Picking one of the crystals that contain fluorine by its band gap

Which of 14 crystals that contain fluorine has a band gap of 1.81 eV, give or take 0.30 eV? To answer this, we calculate the band gap of one candidate after another, using PBE in ABINIT.

The following table shows the formation energy for each candidate, as obtained in earlier calculations.

| candidate | formation energy (eV/atom) |
|---|---|
| Ba2Hf2N3F3 (P-4m2) | -2.3079 |
| ScAuF4 (R-3m) | -2.5584 |
| CaF2 (Pnma) | -3.9168 |
| RbZnF3 (cubic perovskite) | -2.5602 |
| Ca2PF (P-3m1) | -1.8903 |
| CaF2 (Pmc2_1) | -3.7862 |
| CaF2 (rutile) | -3.9308 |
| Li4AgF5 (R-3m) | -2.5679 |
| CaHF (half-Heusler) | -2.2435 |
| LiCuF2 (P4/mmm) | -1.8001 |
| Na4PdPtF12 (R-3m) | -1.9703 |
| ScCuF4 (R-3m) | -2.7609 |
| ScAgF4 (R-3m) | -2.8752 |
| SrF2 (Pnma) | -3.8881 |

We can guide the search with a trend seen in earlier results for crystals that contain fluorine: where the formation energy is higher, the band gap is mostly smaller. As a first candidate we take CaF2 (Pnma), which gives 7.49 eV. The result lies above the target. Following the rule of thumb, we pick a crystal whose formation energy is higher, namely Ba2Hf2N3F3 (-2.3079 eV/atom), and obtain 2.24 eV. From the last two results, a linear estimate gives a formation energy of roughly -2.1761 eV/atom. Among the candidates left, CaHF is nearest with -2.2435 eV/atom. The result is 4.67 eV. The result for CaHF moved away from the target, against the rule of thumb, so the formation energy is not all that counts. We continue the search. Since we are above the target, the next candidate should have a higher formation energy. We choose LiCuF2, whose formation energy is -1.8001 eV/atom, and get 0.00 eV. A straight line through the last two results puts the target at a formation energy of about -1.9720 eV/atom. Of the candidates left, Na4PdPtF12 is closest, at -1.9703 eV/atom. It gives 1.62 eV. The search among the crystals is complete, since this one meets the target of 1.81 eV.